## Choice of strain along [100] under uniaxial stress to reach a specified density for WSi2 (I4/mmm)

The question addressed here is which strain along [100] under uniaxial stress gives WSi2 (I4/mmm) a density of 10.015 g/cm³, to within 0.007 g/cm³. Runs are carried out with PET-OMAD-S in UPET. The set of permitted settings is limited to -2.25, -1.5, -0.75 and 0 %, and any run must use one of these.

Starting at 0 % yields 9.930 g/cm³.

The value so far is too low. Since stretching a crystal usually lowers its density, the next setting lies on the side this indicates, and -0.75 % gives 9.973 g/cm³.

The last two points, joined by a straight line, meet the target at around -1.48 %. Taking the nearest available setting, -1.5 %, the result is 10.017 g/cm³.

The target is reached to within tolerance, and the search ends.

A summary of the runs, in the order in which they were undertaken, is given in the following table.

```
strain (%)  density (g/cm³)
0                     9.930
-0.75                 9.973
-1.5                 10.017
```